Question: at which biaxial strain in the (0001) plane does the density of ZrHfTiN3 (P3m1) reach 9.119 g/cm³, within 0.008 g/cm³? Calculations with PBEsol in VASP 6.6.1 are used to find out. We can set up runs at -0.5, 0, +0.5 and +1 % and at no other setting.

Starting at 0 %, the calculation gives 9.177 g/cm³.

So far the value is too high. Known from physics: stretching a crystal usually lowers its density. Next run uses +0.5 % and gives 9.124 g/cm³.

This meets the target of 9.119 g/cm³. Search ends.